Tuning the strain normal to the plane of Al2GaInN4 (Cm) through the biaxial strain in the (001) plane

For Al2GaInN4 (Cm), the biaxial strain in the (001) plane is to be found at which the strain normal to the plane comes to 1.25 %, with a tolerance of 0.10 %. The runs are done with PBE in Quantum ESPRESSO 7.5. Runs can be performed at the following settings only: -1.6, -0.8, +0.8 and +1.6 %.

At +1.6 %, a value of -1.22 % is found in the first run. Because a crystal that is stretched in a plane usually gets thinner across it, a value that is too low indicates on which side the next setting should lie. The setting +0.8 % was taken and yielded -0.61 %.

A straight line through the last two runs reaches the target at about -1.64 %. The nearest available setting, -1.6 %, gives 1.21 %. With 1.21 % at -1.6 %, the target is reached. The search took three runs.

The runs are summarised below in the order in which they were made.

\begin{tabular}{lr}
\hline
strain (\%) & normal strain (\%) \\
\hline
1.6 & -1.22 \\
0.8 & -0.61 \\
-1.6 & 1.21 \\
\hline
\end{tabular}